## Searching crystals of space group R-3m for a target density

Which of 10 crystals of space group R-3m has a density of 8.4 g/cm³, within 0.3 g/cm³? The density is calculated with PBE in Quantum ESPRESSO, one candidate at a time.

Each candidate comes with a known mean atomic mass:

| candidate | mean atomic mass (u) |
|---|---|
| Fe4Pd | 66.0 |
| AgHF2 | 36.7 |
| CaTi4O8 | 27.7 |
| TiAl4Co | 35.8 |
| Ta2Nb3C5 | 70.1 |
| Cs2Ga2SO3 | 60.7 |
| Sc5Ga2N7 | 33.0 |
| Ta5Al2C3 | 99.5 |
| WMo3 | 117.9 |
| MgO2 | 18.8 |

Within crystals of space group R-3m, mean atomic mass and density mostly rise together in earlier results, with a higher mean atomic mass giving a higher density. This guides which candidate comes next. The first candidate is AgHF2, and its density comes out as 4.1 g/cm³. That lies below the target. Choosing a higher mean atomic mass leads to Ta2Nb3C5, at 70.1 u, which gives 10.4 g/cm³. Linear estimate from the last two results: a mean atomic mass of about 59.5 u. The closest remaining candidate is Cs2Ga2SO3, at 60.7 u, giving 4.4 g/cm³. The last two results, joined by a straight line, suggest a mean atomic mass of about 67.0 u. Among the remaining crystals, Fe4Pd at 66.0 u is closest. It gives 8.6 g/cm³. This crystal meets the target within the tolerance, which ends the search.